Choice of biaxial strain in the (001) plane to reach a specified volume per atom for K2NaCl3 (I4/mmm)

The aim is to find the biaxial strain in the (001) plane at which the volume per atom of K2NaCl3 (I4/mmm) reaches 29.134 Å³, to within 0.070 Å³. This is answered with PBE calculations in VASP. Runs may be carried out at -3, -2, -1 and 0 %, and at no other settings.

A first calculation at 0 % returns 29.602 Å³.

It is known that stretching a crystal usually gives it more volume. With the present value too high, the search therefore moves to −1 %, which returns 29.124 Å³.

The target is reached to within tolerance, and the search ends.

An interpolation between runs places the exact value of 29.134 Å³ at around −0.98 %.